The aim is to establish, by PBEsol calculations in VASP, the biaxial strain in the (001) plane at which the volume per atom of Ga2AsP (P-4m2) equals 20.850 Å³ to within 0.040 Å³. For this study, calculations are possible at -3, -2, -1 and 0 % and at no other setting.

At 0 % the result is 21.331 Å³. The result stands too high, and stretching a crystal usually gives it more volume. On that basis -2 % is chosen next and gives 20.848 Å³. That is close enough to the target, and the search stops at this point.